The task is to find which of 8 crystals that contain tin has an elastic constant C11 of 176.5 GPa, within 6.0 GPa. The elastic constant C11 is calculated with MACE-MPA-0 in MACE, one candidate at a time. Previous calculations provide the mean nearest-neighbour distance for all candidates. They are shown in the table that follows.

```
candidate           mean nearest-neighbour distance (Å)
ZrGe2SnO6 (P4/mmm)                               2.2054
In2AuSn (P-6m2)                                  2.9861
Zn4SiSnO8 (I-4)                                  1.8587
MoSn2 (P6_222)                                   2.8810
InAuSn (I4/mmm)                                  2.8888
CuAg2Sn (I-4m2)                                  2.9102
Sn3P4 (P-43m)                                    2.5629
Ni4Si3Sn (R3)                                    2.3681
```

For crystals that contain tin, previous results indicate that the mean nearest-neighbour distance and the elastic constant C11 tend to move in opposite directions, those with a larger mean nearest-neighbour distance mostly having a lower elastic constant C11. We use this to pick candidates.

Starting with ZrGe2SnO6, we find an elastic constant C11 of 243.7 GPa.

Too high. Following the rule of thumb, we choose Sn3P4, whose mean nearest-neighbour distance of 2.5629 Å is larger, and find 67.1 GPa.

A linear estimate from the last two results places the target near a mean nearest-neighbour distance of 2.3414 Å. The closest candidate left is Ni4Si3Sn, with 2.3681 Å. It yields 210.6 GPa.

At this point the search ends without a match. The results so far, together with the rule that guided the search, indicate that the crystal we want should have a mean nearest-neighbour distance between 2.3681 Å and 2.5629 Å. None of the untried candidates falls in that range. The closest result came from Ni4Si3Sn, at 210.6 GPa.